This search covers 13 crystals that contain tungsten. The aim is a linear thermal expansion coefficient at 300 K of 7.1 ×10⁻⁶/K, with a tolerance of 0.3 ×10⁻⁶/K, and the linear thermal expansion coefficient at 300 K is computed with PET-OMAD-S in UPET 0.3.1 for one candidate at a time.

For each candidate, the shear modulus is known from previous calculations, as listed below.

<table>
<tr><th>candidate</th><th>structure</th><th>shear modulus (GPa)</th></tr>
<tr><td>WP</td><td>WC type</td><td>124</td></tr>
<tr><td>VW3</td><td>Fm-3m</td><td>100</td></tr>
<tr><td>TaW2N3</td><td>R32</td><td>157</td></tr>
<tr><td>BaWO4</td><td>I4_1/a</td><td>24</td></tr>
<tr><td>WMo</td><td>P4/nmm</td><td>107</td></tr>
<tr><td>TaNbW2</td><td>F-43m</td><td>67</td></tr>
<tr><td>RuWGe2</td><td>Heusler</td><td>57</td></tr>
<tr><td>KW3</td><td>Fm-3m</td><td>37</td></tr>
<tr><td>SrWS4</td><td>I4_1/a</td><td>13</td></tr>
<tr><td>Cr3W</td><td>Fm-3m</td><td>98</td></tr>
<tr><td>TaW2Mo</td><td>P4/mmm</td><td>94</td></tr>
<tr><td>Nb3W</td><td>Fm-3m</td><td>34</td></tr>
<tr><td>CuW</td><td>P4/nmm</td><td>72</td></tr>
</table>

We let earlier results guide the search. For crystals that contain tungsten, those with a higher shear modulus have mostly shown a smaller linear thermal expansion coefficient at 300 K.

The search begins with TaW2N3, with a linear thermal expansion coefficient at 300 K of 6.2 ×10⁻⁶/K. The target lies higher, so we went to a crystal with a lower shear modulus: WP, at 124 GPa, which gives 4.9 ×10⁻⁶/K. Here the rule of thumb fails. WP moves away from the target, so more than the shear modulus matters. Since the value is too low, we picked Cr3W, which has a lower shear modulus of 98 GPa. The result is 6.8 ×10⁻⁶/K. This is within the tolerance, so this crystal is the one sought.